This example asks at which thickness of a film with (11-20) faces the band gap of GeSe (R3m) equals 1.588 eV, to within 0.030 eV. We answer it by calculations in GPAW with HSE06@PBE. Before these calculations, the structures had been relaxed with another method, PBEsol. Calculations are available only at the following settings: 3.9, 7.8, 11.7 and 15.7 Å.

At 11.7 Å, the first calculation gives 1.030 eV. This lies below the target. To learn which way the value moves, we add a run at 3.9 Å, and it gives 1.599 eV. The search therefore ends after two runs, since the result is within the tolerance.